### Finding the biaxial strain in the (010) plane at which Si3Ge2SnC2 (Pm) reaches a given mean nearest-neighbour distance

Problem: find the biaxial strain in the (010) plane for which the mean nearest-neighbour distance of Si3Ge2SnC2 (Pm) equals 2.0529 Å within a tolerance of 0.0020 Å. Calculations use r2SCAN in VASP. Consider only -1.6, -0.8, 0, +0.8 and +1.6 %, since runs at any other setting are not possible here.

A first calculation at 0 % gives 2.0437 Å. The value so far is too low. Since stretching a crystal usually moves its atoms apart, the next setting is +1.6 %. It gives 2.0600 Å. A linear estimate based on the last two runs gives about +0.90 %. At +0.8 %, the nearest available setting, the result is 2.0518 Å. The value is accepted. In total, three runs were made.